Which biaxial strain in the (001) plane brings the density of Fe2Co2N (P4/mmm) to 7.623 g/cm³ within 0.010 g/cm³? Runs with MACE-MPA-0 in MACE 0.3.16 answer this. Calculations exist for -1.6, -0.8, 0, +0.8 and +1.6 % and for no other settings.

At 0 %, the first run gives 7.697 g/cm³. The current value is too high, and stretching a crystal usually lowers its density. We therefore try +1.6 % and get 7.553 g/cm³. The linear estimate is about +0.82 %. We use +0.8 %, the nearest setting, and obtain 7.624 g/cm³. This lies within the tolerance of the target. The search took three runs.